We ask at which biaxial strain in the (001) plane the volume per atom of AlP (zinc blende) reaches 21.23 Å³, within 0.04 Å³, and answer this with GFN1-xTB calculations in tblite 0.8.0. Calculations are available only at the following settings: -1.2, 0, +1.2 and +2.4 %.

The search opens with a run at 0 %, which gives 21.50 Å³.

The current value is too high, and the physics offers a clear guide here: stretching a crystal usually gives it more volume. Following this, the search turns to -1.2 %, where the value is 21.24 Å³.

With the result now inside the tolerance, the search ends. It required two runs in all.